**Tuning the volume per atom of SiO2 (P3_221) by biaxial strain in the (10-10) plane**

The target is a volume per atom of 13.1 Å³ for SiO2 (P3_221), with an accepted deviation of 0.1 Å³. The required biaxial strain in the (10-10) plane is found from a series of PBE calculations in VASP. Calculations can be performed only at -1.2, 0, +1.2 and +2.4 %.

Starting at 0 %, the first result is 13.4 Å³.

So far the result is too high. It is known that stretching a crystal usually gives it more volume. The search is therefore moved to -1.2 %, and 13.1 Å³ is obtained. This result is accepted as within the tolerance, and the search is concluded.